### Searching among crystals that contain boron for a set value of minimum direct gap

Among 15 crystals that contain boron, which one has a minimum direct gap of 1.47 eV? The tolerance is 0.10 eV. Candidates are calculated one after another with PBEsol in VASP.

Earlier calculations provide one formation energy per candidate. The table lists these values.

```
candidate  structure  formation energy (eV/atom)
Na3BS3          C2/c                      -0.954
Al3B3AsN5         Cm                      -0.714
Al4InBN6          Cm                      -1.039
Sc2AlBN4          Cm                      -1.268
B2Te5           I4/m                       0.208
In2BN3        P6_3mc                       0.131
Sc2InBN4        P2/m                      -0.917
In2B3N5           C2                      -0.449
AlBP2            R3m                      -0.204
ScBO3           R-3c                      -3.110
RbBSe3        P2_1/c                      -0.545
InBN2            R3m                       0.029
YScB4N6           Cm                      -1.315
Al5B3N8           Pm                      -1.174
GaIn2BN4          Pm                      -0.188
```

For crystals that contain boron, earlier results link the formation energy and the minimum direct gap. Where the formation energy is higher, the minimum direct gap is mostly smaller. This guides the selection.

The first candidate is InBN2. Its minimum direct gap comes out as 0.82 eV. The value is below the target. The next candidate needs a lower formation energy. In2B3N5 has -0.449 eV/atom and gives 2.43 eV. The target is estimated at a formation energy of about -0.164 eV/atom by a straight line through the last two points, and GaIn2BN4, with -0.188 eV/atom, is the closest remaining choice. It gives 0.70 eV. A straight line through the last two results puts the target at a formation energy of about -0.304 eV/atom. Of the crystals left, AlBP2 comes nearest with -0.204 eV/atom, and it gives 1.46 eV. This crystal fulfils the target of 1.47 eV. The search is complete.